This search looked for a crystal among 11 crystals of space group I-42m whose minimum direct gap was 2.7 eV to within 0.1 eV. Each candidate was calculated separately with HSE06@PBE in GPAW. The crystal structures had been relaxed with PBE before these calculations. Values of mean atomic mass, available in advance for all candidates, are listed here.

```
candidate   mean atomic mass (u)
YAlIn2N4                    50.2
Al4As3P                     45.5
BaLi2SnSe4                  73.2
BaSn2PbO6                   67.8
Zr3HfO8                     48.3
TlAg2AsO4                   69.9
CaIn2Se4                    83.7
Tl2CdSnTe4                 143.8
Rb3NbTe4                   107.5
RbZr2InO6                   47.9
Zr3SnO8                     43.4
```

For crystals of space group I-42m, earlier results indicated that minimum direct gap mostly fell as mean atomic mass rose, with a higher mean atomic mass giving a smaller minimum direct gap. Candidates were chosen accordingly.

The search began with Tl2CdSnTe4, whose minimum direct gap came out as 1.0 eV. Since the last result fell short of the target, Rb3NbTe4 was tried next, as its mean atomic mass of 107.5 u was lower. It gave 2.4 eV. To bring the value up toward the target, CaIn2Se4 was taken next for its lower mean atomic mass of 83.7 u. The result was 1.9 eV. The result for CaIn2Se4 moved away from the target, against the rule of thumb, so mean atomic mass was not all that counted. The search continued. Being too low, the value called for a crystal with a lower mean atomic mass. BaSn2PbO6, at 67.8 u, was chosen and gave 2.7 eV. This crystal was accepted as the one sought, which ended the search.